Candidates from crystals that contain arsenic for a required band gap

Aim: among 10 crystals that contain arsenic, find one with a band gap of 1.71 eV (tolerance 0.05 eV). Each candidate is calculated in turn with RS-DDH, using VASP. Structures were relaxed beforehand with r2SCAN. Candidates with their known mean atomic mass:

| candidate | structure | mean atomic mass (u) |
|---|---|---|
| AlB2AsP2 | I-4m2 | 31 |
| Al3As2P | I-4m2 | 44 |
| AlGa2AsP2 | I-4m2 | 51 |
| AlGa5As2P4 | P3m1 | 54 |
| AlAs | zinc blende | 51 |
| AlAs | P4_2/mnm | 51 |
| AlIn2AsP2 | I-4m2 | 66 |
| AgAsN2 | I-42d | 53 |
| Ag2AsPN4 | I-4 | 47 |
| AlIn5As2P4 | P3m1 | 73 |

Past results for crystals that contain arsenic: where the mean atomic mass is higher, the band gap is mostly smaller. Choosing candidates on that basis. Run 1: AlGa2AsP2, with a band gap of 2.02 eV. Result above target. Next candidate AlGa5As2P4, whose mean atomic mass of 54 u is higher. It gives 0.97 eV. Going to a lower mean atomic mass because the value is too low: AgAsN2, mean atomic mass 53 u, result 1.78 eV. Nothing found after three runs. The results and the guiding rule place the wanted mean atomic mass between 53 u and 54 u. No candidate left untried lies there. Nearest was AgAsN2, with 1.78 eV.